Calculations at the PBEsol level in the unnamed plane-wave code are used here to find, one by one, which of 9 crystals of space group P-3m1 has a static permittivity of 42.68, within 1.00.

Each candidate's minimum direct gap, taken from earlier calculations, appears in the following table.

```json
[
  {"candidate": "Y2CN2O2", "minimum direct gap (eV)": 3.923},
  {"candidate": "Y2Se3", "minimum direct gap (eV)": 1.507},
  {"candidate": "Y2O3", "minimum direct gap (eV)": 4.551},
  {"candidate": "Y2InN3", "minimum direct gap (eV)": 1.921},
  {"candidate": "Ba3TiSn2O9", "minimum direct gap (eV)": 2.956},
  {"candidate": "Y2S3", "minimum direct gap (eV)": 1.921},
  {"candidate": "Rb4TaGaF12", "minimum direct gap (eV)": 4.279},
  {"candidate": "Ba3Zr2PbO9", "minimum direct gap (eV)": 3.193},
  {"candidate": "Ca2MgO3", "minimum direct gap (eV)": 4.374}
]
```

Guiding the choice is a rule from earlier results for crystals of space group P-3m1: as minimum direct gap rises, static permittivity mostly falls. The search begins with Ba3TiSn2O9, which gives 31.64. The value lies below the target. A candidate with a smaller minimum direct gap is needed. Y2InN3, at 1.921 eV, gives 43.23. This crystal is the one that was looked for, and the search ends here.